From a set of 11 crystals that contain barium, a crystal with an elastic constant C44 of 69.9 GPa is sought, with a tolerance of 4.0 GPa. The elastic constant C44 is computed for one candidate at a time using SevenNet-0 in SevenNet.

For all candidates, the formation energy has already been calculated. The values are collected below.

| candidate | formation energy (eV/atom) |
|---|---|
| BaFe2AsP (I4mm) | −0.748 |
| Ba2SnPbO6 (P4/mmm) | −1.973 |
| BaCaNb2O6 (P4/mmm) | −2.739 |
| Ba2TaAlO6 (P4/mmm) | −2.986 |
| BaSrGe2O6 (P4/mmm) | −2.169 |
| BaZrN2 (R-3m) | −1.123 |
| Ba3SiO (Pm-3m) | −1.210 |
| Ba2GaAuO4 (P4/mmm) | −1.686 |
| Ba3Cu3SiGe2 (R32) | −0.367 |
| Ba3Sc2HfO9 (P-3m1) | −3.026 |
| Ba2HfTiO6 (P4/mmm) | −3.265 |

In earlier results for crystals that contain barium, those with a higher formation energy have mostly shown a lower elastic constant C44. The search makes use of this relation when selecting candidates.

The first candidate is Ba2HfTiO6, whose elastic constant C44 comes out as 98.7 GPa.

Since the result exceeds the target, the next candidate should have a higher formation energy. BaCaNb2O6, at −2.739 eV/atom, is selected and yields 39.5 GPa.

Fitting a straight line to the last two points gives a formation energy of roughly −3.009 eV/atom for the target. Among the candidates left, Ba3Sc2HfO9, with −3.026 eV/atom, is closest. Its result is 68.5 GPa.

With this result the search is complete after three runs. The crystal matches 69.9 GPa within the tolerance.